In this part we want to find the biaxial strain in the (0001) plane at which the product of resistivity and mean free path of NbN (NiAs type) reaches 20.46 ×10⁻¹⁶ Ω m², within 0.20 ×10⁻¹⁶ Ω m². To answer this we ran calculations with PBEsol in the unnamed code. The runs were limited to -2, -1, 0, +1 and +2 %, so no other settings were available to us.

At +1 %, the result is 19.72 ×10⁻¹⁶ Ω m². The value is below the target, but from a single run we do not know in which direction to move. A second run at +2 % gives 18.57 ×10⁻¹⁶ Ω m².

Drawing a straight line through the last two results puts the target near +0.4 %, so we ran the closest available setting, 0 %, and got 20.57 ×10⁻¹⁶ Ω m². That is within the tolerance, so the search stops here.

All of the runs described so far are summarised in the table below, in the order in which they were made.

| strain (%) | resistivity × mean free path (×10⁻¹⁶ Ω m²) |
|---|---|
| 1 | 19.72 |
| 2 | 18.57 |
| 0 | 20.57 |